At which biaxial strain in the (100) plane does the density of CoNiRu (P2_1/m) reach 10.522 g/cm³, to within 0.010 g/cm³? Calculations with PBEsol in the unnamed plane-wave code are used to find out. Calculations can be run only at the following settings: 0, +0.5, +1 and +1.5 %.

The search starts at 0 %. The result there is 10.596 g/cm³. So far the result is too high. Given that stretching a crystal usually lowers its density, the setting on the side indicated is +1 %, and it yields 10.457 g/cm³. A straight line through the last two runs reaches the target at about +0.53 %. The nearest available setting is +0.5 %, which gives 10.527 g/cm³. The result falls within the tolerance, so no further runs are needed. In all, three runs were made.

Taken together, the runs form the table below, arranged in the order in which they were made.

| strain (%) | density (g/cm³) |
|---|---|
| 0 | 10.596 |
| 1 | 10.457 |
| 0.5 | 10.527 |